**Finding the biaxial strain in the (0001) plane that gives AlGa3P4 (R3m) the required density**

Target: a density of 3.52 g/cm³ for AlGa3P4 (R3m), within 0.01 g/cm³. Setting varied: biaxial strain in the (0001) plane. Method: PBE in SIESTA 5.4.2. Keep in mind that the calculations are available at -1.2, 0, +1.2 and +2.4 % and at no other settings.

A first calculation at +1.2 % returns 3.46 g/cm³.
The current value is too low, and stretching a crystal usually lowers its density. This points to 0 % as the next setting. The run gives 3.53 g/cm³.
That result is close enough to the target, and the search ends.
By interpolation between the runs, the value would hit 3.52 g/cm³ exactly at roughly +0.17 %.